The biaxial strain in the (001) plane at which CaMgZn4As4 (P2/m) reaches a chosen density

I looked for the biaxial strain in the (001) plane at which CaMgZn4As4 (P2/m) has a density of 5.795 g/cm³, allowing 0.010 g/cm³ either way, using LDA+U in VASP. As it stands, we can compute results at -3.6, -2.4, -1.2 and 0 % and at no other settings.

A first run at -3.6 % gave a value of 5.890 g/cm³. With the result too high, I relied on the fact that stretching a crystal usually lowers its density. That points towards -2.4 %, which gave 5.794 g/cm³. As this is within the tolerance, no further runs were needed. The search took two runs in total.